### Candidates for a given longitudinal speed of sound among crystals of space group R-3m

It is to be found which of 15 crystals of space group R-3m reaches a longitudinal speed of sound of 5.094 km/s to within 0.100 km/s. For this, PET-OMat-S calculations in UPET 0.3.1 are run on one candidate at a time. The mean nearest-neighbour distance of each candidate, as known from earlier calculations, is listed in the following table.

```
candidate   mean nearest-neighbour distance (Å)
Ta4MoC5                                   2.220
Pb5SeS4                                   3.015
VCr4N5                                    2.046
ZrTaC2                                    2.272
LiScTe2                                   2.958
Ta5Al2C3                                  2.318
AlFeAu2O4                                 1.995
Ag4Pt                                     2.873
Zr3Hf3N8                                  2.132
Zr5SiN8                                   2.058
TaCr4C5                                   2.072
AgPt                                      2.822
Be2AlGaIr4                                2.507
CoPt3Si8                                  2.418
MnFe3                                     2.438
```

Earlier results for crystals of space group R-3m show that those with a larger mean nearest-neighbour distance mostly have a lower longitudinal speed of sound. This trend is used to guide the choice of candidates.

A first calculation was made for Ag4Pt, giving 3.595 km/s.

The value is too low. The search moves to a smaller mean nearest-neighbour distance. For Be2AlGaIr4, with 2.507 Å, the result is 5.135 km/s.

This crystal is therefore taken to be the one sought, and the search is concluded after two runs.